For AlInP2 (P-4m2), the strain along [001] under uniaxial stress is sought at which the minimum direct gap equals 2.512 eV to within 0.005 eV. The calculations employ HSE06@PBE and were run in GPAW. The structures used here were relaxed beforehand with PBEsol. The runs are restricted to 0, +0.8, +1.6 and +2.4 %, and no other settings are available.

The initial run was made at +1.6 % and produced 2.475 eV.

This value is too low, and a single run does not show in which direction to proceed. A second run was therefore made at +2.4 %, giving 2.434 eV.

A straight line through the last two runs reaches the target at about +0.88 %. The nearest available setting is +0.8 %, which gave 2.513 eV.

The tolerance is met, and the search is accordingly closed.